The task: find the pressure at which AlB2N3 (Fmm2) has a density of 2.68 g/cm³, to within 0.01 g/cm³. Each run is an LDA calculation in SIESTA. Only the settings 0, 1, 2 and 3 GPa are available for runs.

At 0 GPa, the first result is 2.63 g/cm³. The current value is too low. Since pressure raises the density, we choose 2 GPa, and the result is 2.72 g/cm³. A linear estimate from the last two runs points to about 1.1 GPa, so we run at 1 GPa, the closest setting, and get 2.68 g/cm³. That is close enough to the target of 2.68 g/cm³, and we are done after three runs.

Here are all the runs from this text, in the order they were carried out.

| pressure (GPa) | density (g/cm³) |
|---|---|
| 0 | 2.63 |
| 2 | 2.72 |
| 1 | 2.68 |